The aim is to find, among 13 crystals of space group P2_13, one with a density of 12.58 g/cm³ to within 0.40 g/cm³. I compute the density for one candidate at a time using PBEsol in Quantum ESPRESSO 7.5. For guidance, the table below gives the known mean atomic mass of each candidate.

```
candidate	mean atomic mass (u)
PtSi	112
AlCu	45
FeSn	87
MnSi	42
ZnPt	130
FePb	132
NiSi	43
LiCrF3	23
NaO3F	18
MoGe	84
AlPd	67
HfSO	76
GaAu	133
```

Earlier results for crystals of space group P2_13 show that those with a higher mean atomic mass mostly have a higher density. I use this trend to guide the choice of the next candidate.

I start with HfSO, whose density comes out as 8.35 g/cm³. Since the value is too low, the next candidate should have a higher mean atomic mass. I take ZnPt (130 u), which yields 15.16 g/cm³. From a linear estimate based on the last two results, I expect the target near a mean atomic mass of 110 u. The nearest remaining candidate is PtSi, at 112 u, which yields 12.65 g/cm³. I therefore take this crystal as the one I was looking for, since its result meets the target within the tolerance. In total I made three runs.